Matching a wanted volume per atom for MgZnO2 (P-4m2) by adjusting the pressure

We want the pressure at which MgZnO2 (P-4m2) has a volume per atom of 11.50 Å³, to within 0.05 Å³. The runs use AM05 in ABINIT 10.8.3. The available settings are 0, 4, 8 and 12 GPa. There are no runs at any other setting.

At 0 GPa, the result is 11.86 Å³. We know that pressure lowers the volume per atom. With the current value too high, that points to 8 GPa, and the run there gives 11.22 Å³.

A straight line through the last two runs reaches the target at about 4.5 GPa. The nearest available setting is 4 GPa, which gives 11.51 Å³. That is close enough to 11.50 Å³, within the tolerance, so the search ends after three runs.